**Candidates from crystals that contain platinum for a required Debye temperature**

Using SevenNet-0 in SevenNet 0.13.0, calculate the Debye temperature of 9 crystals that contain platinum one by one until one comes to 161 K within 4 K.

From previous calculations, the volume per atom of each candidate is as follows.

| candidate | volume per atom (Å³) |
|---|---|
| HfCo2PtSi4 (Pm) | 13.940 |
| NiPd2PtGe4 (Pm) | 15.861 |
| YPt3 (Cu3Au type) | 17.605 |
| NiPt2W (P4/mmm) | 14.525 |
| Ni3PtGe4 (Pmc2_1) | 14.384 |
| TiAu4Pt4 (Cm) | 16.524 |
| Fe7CoPt8 (Cmmm) | 13.852 |
| Cu5Pt3 (P2/m) | 13.500 |
| Al4NiPtIr2 (Pm) | 13.828 |

Within crystals that contain platinum, earlier results suggest that a larger volume per atom mostly means a lower Debye temperature. Candidates picked with that in mind.

1. Run 1: Al4NiPtIr2, with a Debye temperature of 247 K.
2. Result above target. Next candidate TiAu4Pt4, whose volume per atom of 16.524 Å³ is larger. It gives 160 K.

This crystal meets the target of 161 K. Search ended after two runs.